Target for this search: a linear thermal expansion coefficient at 300 K of 37.6 ×10⁻⁶/K, within 0.3 ×10⁻⁶/K, among 10 crystals of the Cu3Au type. Candidates are calculated in turn with PET-OMAD-S in UPET.

Earlier calculations already provide bulk modulus for all candidates, summarised in this table.

```
candidate,bulk modulus (GPa)
Ag3Rh,145.8
LiGa3,65.1
Pd3Pt,220.4
Ni3Pb,161.6
NiW3,229.3
Pt3Ir,295.3
ScRh3,189.5
ZrRh3,212.3
YPd3,136.6
TiPd3,188.6
```

For crystals of the Cu3Au type, earlier results indicate that linear thermal expansion coefficient at 300 K mostly falls where bulk modulus is higher. The search uses this to pick candidates. The first candidate is Ag3Rh, with a linear thermal expansion coefficient at 300 K of 14.9 ×10⁻⁶/K. Too low. Next is LiGa3, whose bulk modulus of 65.1 GPa is lower, with a result of 37.6 ×10⁻⁶/K. Being within the tolerance, this crystal concludes the search.